Volume per atom as a handle on the pressure of In (diamond)

The goal is a pressure of -0.7 GPa, within 0.2 GPa, for In (diamond). The setting to adjust is the volume per atom, and each run uses revPBE in VASP. The settings that can be run are 34.992, 36.584, 38.174, 39.764, 41.354, 42.945 and 44.536 Å³, and nothing in between.

Starting at 39.764 Å³, the result is 0.0 GPa. So far the result is too high, and it is known that a smaller volume means a higher pressure. The search therefore continues with 41.354 Å³ and obtains -0.6 GPa. That is close enough to -0.7 GPa to lie within the tolerance, so the search stops after two runs.